### Screening the transverse speed of sound of crystals of space group C2/m

Among 11 crystals of space group C2/m, we seek one whose transverse speed of sound is 4.983 km/s within 0.090 km/s, calculating candidates one by one with PBEsol in the unnamed plane-wave code. Earlier calculations provide the volume per atom of all candidates, as summarized below.

```json
[
  {"candidate": "Zr3Ti2NbN6", "volume per atom (Å³)": 10.83},
  {"candidate": "Ba2Cu2O3", "volume per atom (Å³)": 20.49},
  {"candidate": "NbRu4Mo", "volume per atom (Å³)": 14.57},
  {"candidate": "Ba2Nb2O7", "volume per atom (Å³)": 19.99},
  {"candidate": "TaAg5", "volume per atom (Å³)": 16.68},
  {"candidate": "BaSrRh4Ge4", "volume per atom (Å³)": 19.39},
  {"candidate": "Mg6Se5S", "volume per atom (Å³)": 19.75},
  {"candidate": "CaCu2Sn2", "volume per atom (Å³)": 20.67},
  {"candidate": "TiO2", "volume per atom (Å³)": 11.81},
  {"candidate": "Na3Y2ScO6", "volume per atom (Å³)": 12.97},
  {"candidate": "TaWSi4", "volume per atom (Å³)": 13.86}
]
```

Earlier results for crystals of space group C2/m show that those with a larger volume per atom mostly have a lower transverse speed of sound, and this guides the choice of candidates. TiO2 comes first and gives 4.140 km/s. The next candidate, Zr3Ti2NbN6, has a smaller volume per atom of 10.83 Å³, chosen because the last result was too low. Its result is 4.925 km/s. With this result the crystal sought is found, and no further candidates are examined.